The aim is the strain along [0001] under uniaxial stress that brings the mean nearest-neighbour distance of Zn8TeSe7 (R3m) to 2.436 Å within 0.001 Å. The calculations use PBEsol in VASP. Calculations are available only at -1.5, -0.75, 0, +0.75 and +1.5 %.

Starting at 0 %, we obtain 2.449 Å. The value so far is too high. Since stretching a crystal usually moves its atoms apart, the next run used −0.75 %, which gave 2.442 Å. From the last two runs, a linear estimate puts the target at about −1.39 %. The closest available setting is −1.5 %, which gives 2.436 Å. This value falls within the tolerance, and no further runs are needed.